Among 11 crystals of space group P6_222, one with a minimum direct gap of 4.3 eV within 0.2 eV is sought. Each candidate is calculated separately using r2SCAN in VASP.

Earlier calculations provide the formation energy for all candidates, as listed below.

| candidate | formation energy (eV/atom) |
|---|---|
| TiO2 | −3.2204 |
| BeF2 | −3.5060 |
| SiO2 | −3.0489 |
| CO2 | −0.6683 |
| SiS2 | −0.4756 |
| CrSi2 | −0.2353 |
| MoSi2 | −0.4324 |
| SnO2 | −1.3875 |
| WSi2 | −0.2310 |
| SiSe2 | −0.2305 |
| CdF2 | −2.1391 |

For crystals of space group P6_222, earlier results indicate that the minimum direct gap is mostly smaller when the formation energy is higher. This rule guided the next choice.

The first candidate is SiS2, with a minimum direct gap of 2.4 eV. The value is below the target, and SnO2, with a lower formation energy of −1.3875 eV/atom, is tried next. It gives 2.7 eV. Since the value is too low, the next candidate should have a lower formation energy. CdF2 (−2.1391 eV/atom) is chosen and gives 4.4 eV. The result matches the target of 4.3 eV, so this is the crystal sought. The search took three runs.